Which of 13 crystals that contain gallium has a band gap of 1.463 eV, within 0.100 eV? Candidates are calculated one by one, using PBEsol in VASP 6.6.1. The candidates and their known mean atomic masses are listed below.

```
candidate,structure,mean atomic mass (u)
GaAuBrN,R3m,90.15
Cs2LiGaCl6,R-3m,55.52
ScNbAlGaSb2,Cm,79.68
Zn2AlGa2InO8,Pm,38.57
SrGa2O4,Cc,41.58
ScGa2InO6,P-3m1,39.52
Al3GaH12,R-3m,10.17
Zn2GaSi,Heusler,57.14
Al2GaInP4,P-42m,45.30
Y2GaInS6,P-6m2,55.47
AlGaIn2SbP3,Pmm2,67.63
Cs2GaTlCl6,P4/mmm,75.26
GaCo3,P6_3/mmc,61.63
```

Among crystals that contain gallium, a higher mean atomic mass has generally gone with a smaller band gap in earlier results, and the search is steered accordingly. We began with GaCo3, which gives 0.000 eV. Next comes ScGa2InO6, chosen for its lower mean atomic mass of 39.52 u because the last result was too low, and it yields 2.133 eV. The last two results, joined by a straight line, point to a mean atomic mass of about 46.47 u. Al2GaInP4, with 45.30 u, is the closest remaining candidate and gives 1.461 eV. This crystal fits the target, and the search stops here.